Which pressure brings the volume per atom of CdTe (zinc blende) to a set value?

You vary the pressure for CdTe (zinc blende) until its volume per atom comes to 31.44 Å³ within 0.20 Å³. The calculations run in LAMMPS 22 Jul 2025 with Stillinger-Weber. You can run the calculation only at 0, 1, 2 and 3 GPa.

The search begins at 0 GPa, which gives 34.43 Å³. The current value is too high. From physics we know that pressure lowers the volume per atom, so 1 GPa is the sensible next choice. It yields 33.28 Å³. Drawing a straight line through the last two results puts the target near 2.6 GPa. The run at 3 GPa, the nearest setting, gives 31.36 Å³. This lies within the tolerance, so the search stops.